**Searching crystals that contain tin for a wanted shear modulus**

The goal here is to find, among 14 crystals that contain tin, one with a shear modulus of 14.06 GPa, within 3.00 GPa. Candidates were calculated one after another with MACE-MPA-0 in MACE 0.3.16. The table lists the mean nearest-neighbour distance of the candidates, as obtained in earlier calculations.

| candidate | mean nearest-neighbour distance (Å) |
|---|---|
| SmFeNiSn2 (I-4m2) | 2.70 |
| Ni4CuAuSn2 (R-3m) | 2.57 |
| Ga3Sn (Cm) | 2.60 |
| InAu6Sn (P-6m2) | 2.92 |
| SnPbSeS (R3m) | 2.99 |
| Zr2GeSnO8 (Cmm2) | 2.01 |
| In2Au2SnSb (Amm2) | 2.91 |
| Li8WSnO8 (P-1) | 1.97 |
| Li2SnPbO4 (P-6m2) | 2.13 |
| ZrSnO4 (Cmmm) | 2.10 |
| ZnCdSnO4 (Imma) | 2.09 |
| InCu9SnSb (P4mm) | 2.73 |
| Si22SnC (P1) | 2.28 |
| Li4ZnAg2Sn (R3m) | 2.75 |

For crystals that contain tin, previous calculations suggest a simple rule: where the mean nearest-neighbour distance is larger, the shear modulus is mostly lower. The next candidate is picked accordingly. A first calculation for Li8WSnO8 yields a shear modulus of 36.46 GPa. The result lies above the target. We therefore moved to a larger mean nearest-neighbour distance and tried Si22SnC (2.28 Å), which gives 44.16 GPa. The result for Si22SnC moved away from the target, against the rule of thumb, so the mean nearest-neighbour distance is not all that matters. The search continues. Since the value is too high, the next candidate should have a larger mean nearest-neighbour distance. That is SmFeNiSn2, at 2.70 Å, and it yields 12.51 GPa. The search is finished: this is the crystal that was sought, found after three runs.